### Search among crystals that contain nitrogen for a given band gap

Goal: find one of 9 crystals that contain nitrogen with a band gap of 2.54 eV, within 0.20 eV. Candidates are calculated one by one with HSE03 in VASP. The structures used here come from an earlier relaxation with PBE. The table lists the mean atomic mass of each candidate. These values are already known.

| candidate | structure | mean atomic mass (u) |
|---|---|---|
| InN | wurtzite | 64.4 |
| Ba3BiN | P6_3/mmc | 127.0 |
| Al2GaAsN2 | P3m1 | 37.8 |
| Si3N4 | Fd-3m | 20.0 |
| La4S3N2 | Pnnm | 75.5 |
| AlN | rock salt | 20.5 |
| SrSnN2 | P4/nmm | 58.6 |
| ScGaN2 | Pmmn | 35.7 |
| ZnSiN2 | P3m1 | 30.4 |

In earlier results for crystals that contain nitrogen, the mean atomic mass and the band gap mostly move in opposite directions. A higher mean atomic mass points to a smaller band gap. This guides the search.

1. Candidate 1 is SrSnN2, with a result of 1.30 eV.
2. The result is below the target. Next is ScGaN2, whose mean atomic mass is lower, at 35.7 u. It gives 2.46 eV.

This is the crystal the search looked for.